**Choice of biaxial strain in the (0001) plane for a target volume per atom in GaIn3O6 (R3)**

The question is which biaxial strain in the (0001) plane gives GaIn3O6 (R3) a volume per atom of 12.22 Å³, allowing a deviation of 0.02 Å³. I answer it with MACE, at the MACE-MPA-0 level. I can only run calculations at the following settings: -2.4, -1.6, -0.8 and 0 %.

The first run, at 0 %, gives 12.34 Å³. The value so far is too high. Since stretching a crystal usually gives it more volume, I move to −1.6 %, which gives 12.13 Å³. On a straight line through the last two runs the target lies at about −0.91 %, so I go to −0.8 %, the nearest setting on offer. It gives 12.23 Å³. This is within the tolerance, so I stop here.